### Finding the biaxial strain in the (0001) plane that gives Zn3HgTe2S2 (P3m1) a chosen mean nearest-neighbour distance

The aim is to find the biaxial strain in the (0001) plane at which Zn3HgTe2S2 (P3m1) has a mean nearest-neighbour distance of 2.4584 Å, to within 0.0009 Å. Each trial setting is calculated with Stillinger-Weber using LAMMPS. Runs are available at -3, -2, -1 and 0 % and at no other settings.

The search opens with a run at 0 %, which gives 2.4769 Å. The value obtained so far is too high. Since stretching a crystal usually moves its atoms apart, the next run uses -2 %, which gives 2.4634 Å.

Drawing a straight line through the last two points puts the target near -2.7 %. We run the closest available setting, -3 %, and obtain 2.4583 Å. That is within the tolerance, and the search stops here, after three runs in total.